**Selecting a crystal with a prescribed elastic constant C33 from crystals that contain gallium**

To find an elastic constant C33 of 139.3 GPa within 10.0 GPa among 11 crystals that contain gallium, the candidates are calculated one by one with PBE in VASP. The following table reports the formation energy of each candidate from earlier calculations.

<table>
<tr><th>candidate</th><th>structure</th><th>formation energy (eV/atom)</th></tr>
<tr><td>Ga2In3Sb2As3</td><td>R3m</td><td>−0.1815</td></tr>
<tr><td>Sc2AlGaN4</td><td>R3m</td><td>−1.2004</td></tr>
<tr><td>GaBP2</td><td>P3m1</td><td>−0.1368</td></tr>
<tr><td>AlGa2As2P</td><td>P3m1</td><td>−0.4132</td></tr>
<tr><td>GaFe2Co</td><td>P4/mmm</td><td>−0.1278</td></tr>
<tr><td>AlGaIn2P4</td><td>P-42m</td><td>−0.3589</td></tr>
<tr><td>YScGaN3</td><td>P3m1</td><td>−1.1319</td></tr>
<tr><td>Sc2GaInN4</td><td>P-42m</td><td>−0.8492</td></tr>
<tr><td>Al2Ga2PN3</td><td>P3m1</td><td>−0.6456</td></tr>
<tr><td>GaAlAs2</td><td>R3m</td><td>−0.4157</td></tr>
<tr><td>Sc2GaN3</td><td>I4/mmm</td><td>−1.2251</td></tr>
</table>

Among crystals that contain gallium, a higher formation energy mostly goes with a smaller value of elastic constant C33, according to earlier results. The search makes use of this.

1. The search starts with YScGaN3, whose elastic constant C33 comes out as 359.8 GPa.
2. Too high a value calls for a higher formation energy, so AlGaIn2P4 (−0.3589 eV/atom) follows. It gives 104.1 GPa.
3. From a linear estimate, the target corresponds to a formation energy of about −0.4653 eV/atom. The search continues with GaAlAs2, whose formation energy of −0.4157 eV/atom is nearest, and obtains 132.3 GPa.

This is the crystal that was looked for, and the search ends.